## Uniaxial stress of Si2GeSn3N8 (Pm) as a function of strain along [001] under uniaxial stress

We look for the strain along [001] under uniaxial stress that brings the uniaxial stress of Si2GeSn3N8 (Pm) to -1.4 GPa. A deviation of 0.3 GPa is allowed. The method is PBE, in VASP. We can run the calculation at -2, -1, +1 and +2 % only.

First run: +2 %. Result: 2.9 GPa. The result is too high. Recall that more stretching needs more tensile stress. We therefore try -1 % and get -1.4 GPa. That is close enough. The search took two runs.